This study searches among 10 films that contain magnesium for one with an electron affinity of 2.917 eV, to within 0.030 eV, calculating candidates one by one with r2SCAN in VASP. All crystals were first relaxed with LDA, and the calculations were then performed on the relaxed structures. Previous calculations supply the band gap of all candidates, as shown in the table below.

```
candidate         crystal structure                     film  band gap (eV)
Mg2SeS(11-20)                   R3m                   14.2 Å            3.6
MgZn2TeS2(010)                    –  12 Å, Te at the surface            1.7
MgZn2S3(010)                      –   12 Å, S at the surface            3.3
Mg2ZnO3(100)                 P2_1/m                    5.1 Å            1.4
MgZnSe2(11-20)                  R3m                    4.0 Å            3.3
MgSnO3(0001)                    R-3                   18.6 Å            3.7
MgSiO3(001)                    Pnma                    9.5 Å            4.3
MgZnO2(11-20)                   R3m                    4.8 Å            2.5
MgZn3CdS5(11-20)                R3m                    7.7 Å            3.1
MgO(001)                  rock salt                   10.4 Å            4.3
```

Previous work on films that contain magnesium indicates that a larger band gap usually accompanies a smaller electron affinity. This relation helps decide which candidate to try next.

1. The first calculation, for MgZnSe2(11-20), yields an electron affinity of 3.007 eV.
2. The value is above the target. The next candidate therefore has a larger band gap: MgSnO3(0001), at 3.7 eV, gives 2.566 eV.
3. As the result falls short of the target, we turn to a crystal with a smaller band gap, namely Mg2SeS(11-20) (3.6 eV), which yields 2.889 eV.

This is the crystal the search was looking for, so no further candidates need to be checked.